Which of 15 crystals that contain antimony has a minimum direct gap of 0.773 eV, within 0.090 eV? The minimum direct gap is calculated for one candidate at a time. The calculations use PBE in GPAW. Before these calculations, the structures were relaxed. The method for that step was PBEsol.

The mean atomic mass is already available for all candidates. The table gives it.

| candidate | structure | mean atomic mass (u) |
|---|---|---|
| GaPb2SbO6 | P4/mmm | 70.2 |
| Al5InSb2As4 | Pmm2 | 66.1 |
| Na3SbS3 | R3c | 41.0 |
| CaTaSbO6 | F-43m | 48.8 |
| LiBeSb | P6_3mc | 45.9 |
| AlBSbP | P3m1 | 47.6 |
| In5SbP4 | I-4 | 82.0 |
| AlGaSbP | Pmm2 | 62.4 |
| RbSbO2 | C2/c | 59.8 |
| Al4SbAs3 | Cm | 56.8 |
| AlIn2Sb3 | Imm2 | 103.7 |
| Al3Sb2As | P3m1 | 66.6 |
| TaSbO5 | Pm | 54.7 |
| RbMnSb | P4/nmm | 87.4 |
| Bi3SbTe4Se2 | Cm | 141.7 |

The choice is guided by earlier results. In crystals that contain antimony, the mean atomic mass and the minimum direct gap mostly move in opposite directions. A higher mean atomic mass points to a smaller minimum direct gap.

The search begins with CaTaSbO6. The minimum direct gap is 3.263 eV. The result is above the target. A crystal with a higher mean atomic mass is needed. AlIn2Sb3 has a mean atomic mass of 103.7 u, and it gives 0.270 eV. A linear estimate from the last two results gives a mean atomic mass of about 94.5 u. RbMnSb is nearest among those left. Its mean atomic mass is 87.4 u, and it gives 0.706 eV. The value lies within the tolerance. The crystal we wanted has been found.